Among 9 crystals that contain indium, we seek one with an elastic constant C11 of 268.0 GPa ± 8.0 GPa, computing candidates in turn with SevenNet-l3i5 using SevenNet 0.13.0. From earlier calculations, the candidates have the following formation energies:

```
candidate          formation energy (eV/atom)
Na2InSn (F-43m)                       -0.1787
In6As5P (P3m1)                        -0.2299
In3AsPN (P3m1)                         0.0194
Ga3In2N5 (R3m)                        -0.2095
ScInO3 (R3c)                          -2.5238
Sc3InN (Pm-3m)                        -1.1576
In3CuAg (P3m1)                         0.0265
AlInSe3 (R32)                         -0.5916
MgGa3InCdO8 (R3m)                     -1.8010
```

For crystals that contain indium, earlier results link a higher formation energy mostly to a lower elastic constant C11. This guides the selection.

The first candidate, MgGa3InCdO8, gives 231.4 GPa. Since the value lies below the target, we turn to ScInO3, whose formation energy is lower at -2.5238 eV/atom. It gives 265.9 GPa. This crystal fulfils the requirement, and the search is complete after two runs.